Among 10 crystals that contain sodium, one with a band gap of 1.864 eV (within 0.090 eV) is sought. Candidates are calculated one after the other with LDA in Quantum ESPRESSO. Structural relaxation was done separately with PBEsol, and the relaxed structures were used as input. For each candidate, the mean atomic mass is already available:

| candidate | mean atomic mass (u) |
|---|---|
| Na2CaV4O12 (P4/nbm) | 25 |
| NaAgH2F4 (C2/m) | 26 |
| NaSbTeSe (R3m) | 88 |
| NaHS (P2_1/m) | 19 |
| KNaTe (P4/nmm) | 63 |
| NaSbO3 (R-3) | 39 |
| Na4SrCaV8O24 (P422) | 27 |
| NaAgBr2 (P4/mmm) | 73 |
| NaBr (rock salt) | 51 |
| Na2O (antifluorite) | 21 |

The choice was guided by a trend seen in earlier results for crystals that contain sodium: a higher mean atomic mass mostly comes with a smaller band gap.

For NaSbTeSe, taken as the first candidate, 0.759 eV is obtained. To bring the result up, NaBr was tried, having a lower mean atomic mass of 51 u. It gives 3.864 eV. Taking the last two results as a straight line, the target corresponds to a mean atomic mass of roughly 75 u. NaAgBr2 (73 u) is the nearest remaining candidate, and 0.676 eV is obtained for it. A straight line through the last two results puts the target at a mean atomic mass of about 65 u. Of the remaining candidates, KNaTe comes nearest (63 u), and it gives 1.824 eV. With the target of 1.864 eV matched within tolerance, the search ends at this crystal after four runs.